# Finding the strain along [001] under uniaxial stress that gives Mg4Zn3O7 (Cm) a wanted density

For Mg4Zn3O7 (Cm), we look for the strain along [001] under uniaxial stress that brings the density to 4.79 g/cm³, within 0.01 g/cm³. Each setting is calculated with SevenNet-l3i5, using SevenNet 0.13.0. The calculations are limited to -3, -1.5, 0, +1.5 and +3 %, and no other settings are possible.

The first run, at 0 %, gives 4.87 g/cm³. So far the result is too high. From physics we know that stretching a crystal usually lowers its density. Following that, the next run is at +1.5 %, which gives 4.83 g/cm³. A linear estimate through the two latest runs points to about +3.0 %. Taking the nearest setting, +3 %, we obtain 4.79 g/cm³. This is within the tolerance, so the search stops here.